The aim is to find the strain along [0001] under uniaxial stress at which ScGaBi2O6 (R3) has a volume per atom of 13.394 Å³, within 0.010 Å³. Each run is a MACE-MPA-0 calculation in MACE. The available settings are -1.5, -1, -0.5 and 0 %, and no others can be run.

The first setting is −1 %, and it gives 13.375 Å³. So far the result is too low. It is known that stretching a crystal usually gives it more volume. This points to 0 % as the next setting, which gives 13.477 Å³. The results at −1 % and 0 % bracket the target. The next run is at −0.5 %, in between, and gives 13.426 Å³. The search ends without a match. Between −1 % and −0.5 %, two adjacent settings, the result passes 13.394 Å³, yet neither lands within the tolerance. −1 % comes closest, giving 13.375 Å³. Interpolating linearly between them gives a setting of about −0.81 %.

For reference, the runs described so far are listed below in their original order.

| strain (%) | volume per atom (Å³) |
|---|---|
| −1 | 13.375 |
| 0 | 13.477 |
| −0.5 | 13.426 |